The ionisation energy of InAgS2 (Pna2_1) is to be brought to 5.77 eV, with a tolerance of 0.01 eV, by varying the thickness of a film with (010) faces. All values are obtained from PBEsol calculations in the unnamed plane-wave code. It is assumed that runs are possible at 4.1, 8.2, 12.3 and 16.3 Å and at no other settings.

At 8.2 Å, the calculation yields 5.86 eV.

The value exceeds the target, but one run does not show which way to go. A further run at 12.3 Å is made, and 5.77 eV is obtained.

This value is accepted, as it lies within the tolerance of the target.